## Finding a crystal with a set ionisation energy among films with (100) faces

The question is which of 11 films with (100) faces reaches an ionisation energy of 8.2 eV, within 0.1 eV. We answer it by calculating one candidate after the other with PBEsol in Quantum ESPRESSO 7.5.

Below is the mean nearest-neighbour distance of each candidate, taken from earlier calculations.

| candidate | crystal structure | film | mean nearest-neighbour distance (Å) |
|---|---|---|---|
| TiGeO4(100) | Imm2 | 3.7 Å | 1.77 |
| AlGaInN3(100) | C2/m | 15.0 Å | 2.04 |
| Cd2HgF6(100) | Immm | 7.7 Å | 2.30 |
| Na5Br2Cl3(100) | C2/m | 9.1 Å | 2.76 |
| CdAg2SiTe4(100) | I-42m | 9.4 Å | 2.60 |
| AlIn2As3(100) | I-4m2 | 4.2 Å | 2.51 |
| LaYV2O8(100) | I-4m2 | 7.3 Å | 1.80 |
| Hf4P4C(100) | I4/mmm | 9.1 Å | 2.39 |
| Al4N3F3(100) | C2 | 16.2 Å | 1.86 |
| ZrTiO4(100) | I-4m2 | 5.8 Å | 1.89 |
| SiGeO4(100) | Cmmm | 15.2 Å | 1.78 |

A useful guide comes from earlier results for films with (100) faces. Those with a larger mean nearest-neighbour distance mostly have a lower ionisation energy, so we pick candidates with this in mind.

Starting with SiGeO4(100), we obtain 8.0 eV.

The value lies below the target. Moving to a smaller mean nearest-neighbour distance, we calculate TiGeO4(100), whose mean nearest-neighbour distance is 1.77 Å, and get 8.1 eV.

This is the crystal we were looking for, and the search ends here after two runs.